Calculations with PBEsol in VASP 6.6.1 are used to determine the biaxial strain in the (001) plane at which InBSbAs (Pmm2) has a volume per atom of 22.36 Å³, within 0.02 Å³. Because the runs were restricted to -1, -0.5, 0, +0.5 and +1 %, intermediate settings are not considered here.

The first run, at +1 %, gives 22.60 Å³. As the result is too high and stretching a crystal usually gives it more volume, the search moves to 0 %. That run gives 22.45 Å³. From a straight line through the latest two points, the target is expected at about −0.60 %. The next run therefore uses −0.5 %, the closest available setting, and yields 22.35 Å³. With this value inside the tolerance, no further runs are needed.